Candidates for a given mean nearest-neighbour distance among crystals of space group I4/mmm that contain platinum

The question addressed is which of 11 crystals of space group I4/mmm that contain platinum has a mean nearest-neighbour distance of 2.705 Å, within 0.010 Å. The mean nearest-neighbour distance is calculated one candidate at a time with LDA in VASP 6.6.1. The table below lists the known mean atomic mass of each candidate.

| candidate | mean atomic mass (u) |
|---|---|
| Fe3Ni4Pt | 75 |
| CuPt3 | 162 |
| PtRh3 | 126 |
| Pt5Rh3 | 161 |
| AlCuPt2 | 120 |
| VPt3 | 159 |
| Pd3Pt | 129 |
| CuPt2 | 151 |
| LiPt8 | 174 |
| Ni2Pt | 104 |
| Fe3Pd4Pt | 99 |

The selection is guided by a trend seen in earlier results for crystals of space group I4/mmm that contain platinum: where the mean atomic mass is higher, the mean nearest-neighbour distance is mostly larger as well.

1. A first calculation was made for AlCuPt2, giving 2.616 Å.
2. Since the result was too low, VPt3 was chosen next for its higher mean atomic mass of 159 u. A value of 2.707 Å was obtained.

With this result, the crystal sought is identified, and the search is stopped.